## The biaxial strain in the (11-20) plane at which Cd4Hg2Se5S (P3m1) attains a specified mean nearest-neighbour distance

For Cd4Hg2Se5S (P3m1), the question is which biaxial strain in the (11-20) plane yields a mean nearest-neighbour distance of 2.6673 Å, within 0.0009 Å. The answer is sought through PBE calculations performed with GPAW. The admissible settings are limited to -0.8, 0, +0.8 and +1.6 %.

The run at 0 % returns 2.6622 Å. At this stage the result is too low. It is known that stretching a crystal usually moves its atoms apart. The search therefore moves to +1.6 %, where the value is 2.6729 Å. A straight line through the last two runs reaches the target at about +0.76 %. The nearest available setting, +0.8 %, gives 2.6671 Å. The value is sufficiently close to the target of 2.6673 Å, and the search is complete after three runs.